We want a film height of 4.995 Å for PdPtCl4 (single layer), within 0.020 Å. The setting to change is the share of Cl replaced by Br. All runs are PBEsol calculations in the unnamed plane-wave code. The available settings are 0, 25, 50, 87.5 and 100 %. Runs at any other setting are not possible.

At 87.5 %, the first run gives 5.393 Å.
This lies above the target. A second run at 25 % shows the direction. It gives 5.127 Å.
We moved the right way but not far enough. At 0 % we get 4.982 Å.
The value matches 4.995 Å within the tolerance, and no further run is needed.
By interpolation, the setting for exactly 4.995 Å is about 2.2 %.